Minimum direct gap of AlGaIn2S6 (R3) as a function of pressure

The question is this. At what pressure does the minimum direct gap of AlGaIn2S6 (R3) reach 0.99 eV, within 0.02 eV? We answer it with PBE calculations in Quantum ESPRESSO. Bear in mind that the runs are limited to 0, 1, 2 and 4 GPa.

We start at 0 GPa. The result is 0.80 eV. Starting at an extreme setting gave a value that was too low. Only one direction is now open. The next run uses 1 GPa and returns 0.90 eV.

A linear estimate from the last two points puts the target near 1.9 GPa. We run at 2 GPa, the closest setting on offer, and get 1.00 eV. This meets the target of 0.99 eV. We stop here.